Calculations with PBEsol in the unnamed code are used to find which of 10 crystals that contain indium has a Young's modulus of 76 GPa. Candidates are taken one by one, and a deviation of up to 5 GPa is accepted.

The table below gives the formation energy of every candidate, taken from earlier calculations.

```
candidate	structure	formation energy (eV/atom)
Y2GaInO6	P-6m2	-2.70
In6SbAsP4	C222	-0.16
ScGa2InO6	P-3m1	-2.28
GaIn3Sb3As	Pmm2	-0.10
Ga4In3Sb7	R3m	-0.08
InAuPd2	P3m1	-0.06
MgIn4CdO8	F-43m	-1.71
In2Ir	P4/mmm	-0.10
Mg2GaIn3O8	R-3m	-1.98
YSc2InO6	R3	-3.09
```

In crystals that contain indium, as earlier results show, the Young's modulus mostly falls as the formation energy rises: a higher formation energy goes with a lower Young's modulus. This guides the search.

1. For a start, Y2GaInO6 is taken. Its Young's modulus is 171 GPa.
2. Too high. The search moves to a higher formation energy and takes In6SbAsP4 (-0.16 eV/atom). Its result is 72 GPa.

This crystal is the one that was looked for, and the search ends after two runs.